## Which of the crystals that contain scandium has the wanted longitudinal speed of sound

Which of 14 crystals that contain scandium has a longitudinal speed of sound of 7.521 km/s, within 0.060 km/s? We calculate the longitudinal speed of sound for one candidate at a time, using SevenNet-l3i5+D3(BJ) in SevenNet. The table below gives the known mean atomic mass of every candidate.

```
candidate	structure	mean atomic mass (u)
ScAlGa2O6	R3	30.7
Sc2AlInO6	P-6m2	32.8
ScTa2AlO8	P2	46.8
ScGaIn2O6	R3	44.0
Sc3AlGa2N6	Cm	32.1
ScTaNbAlO8	Cm	39.5
ScAl2InO6	R3	31.0
Sc3InO6	R3	34.6
ScInO3	Cm	41.6
LaSc2AlO6	R3	35.2
ScInO3	R-3	41.6
ScAl2InO6	P-3m1	31.0
ScGa2InO6	P-3m1	39.5
ScAlCu2O4	C2/m	32.9
```

I used a trend from earlier results for crystals that contain scandium. In these, a higher mean atomic mass mostly comes with a lower longitudinal speed of sound.

The search begins with ScTa2AlO8. Its longitudinal speed of sound is 6.504 km/s. That value is too low. We move to a lower mean atomic mass and take ScGa2InO6, whose mean atomic mass is 39.5 u. The result is 6.973 km/s. Since the result is too low, we look for a lower mean atomic mass. LaSc2AlO6 has 35.2 u. Its result is 7.328 km/s. The last two results give a linear estimate of about 32.9 u for the mean atomic mass. Among those left, ScAlCu2O4 is nearest, at 32.9 u. It gives 6.872 km/s. The result for ScAlCu2O4 moved away from the target. This goes against the rule of thumb. So mean atomic mass is not all that counts. We continue the search. Since the result is too low, we look for a lower mean atomic mass. ScAlGa2O6 has 30.7 u. Its result is 7.885 km/s. That value is too high. We move to a higher mean atomic mass and take Sc2AlInO6, whose mean atomic mass is 32.8 u. The result is 7.531 km/s. The value is close enough to 7.521 km/s. This crystal is the answer.